# Onset of strong absorption of crystals of space group Cm: locating a target value

Problem: which of 10 crystals of space group Cm has an onset of strong absorption of 2.428 eV, within 0.090 eV? The onset of strong absorption is calculated with r2SCAN in VASP, one candidate at a time. From earlier calculations, the band gap of every candidate is known. The values are:

| candidate | band gap (eV) |
|---|---|
| Cu2HgGeTeS3 | 0.20 |
| Al2AsN | 1.95 |
| BaSrBi2O6 | 0.42 |
| BaSrP2O6 | 0.86 |
| BaSrAs2O6 | 1.62 |
| LuScC3N6 | 2.31 |
| ScInC3N6 | 1.85 |
| YScC3N6 | 2.37 |
| BaSrSb2O6 | 1.11 |
| CaNbVO6 | 2.86 |

For crystals of space group Cm, earlier results indicate that the onset of strong absorption is mostly higher where the band gap is larger. The choice of candidates follows this trend.

The first candidate is CaNbVO6. Its onset of strong absorption comes out at 3.077 eV. Too high, so a smaller band gap is chosen: YScC3N6, at 2.37 eV. Result: 3.454 eV. For YScC3N6, the value moved away from the target. This shows that the band gap is not the only factor. We continue. Since the value exceeds the target, we move to a smaller band gap and take BaSrAs2O6, whose band gap is 1.62 eV. The result is 2.477 eV. The result is within the tolerance, so this is the crystal that was looked for.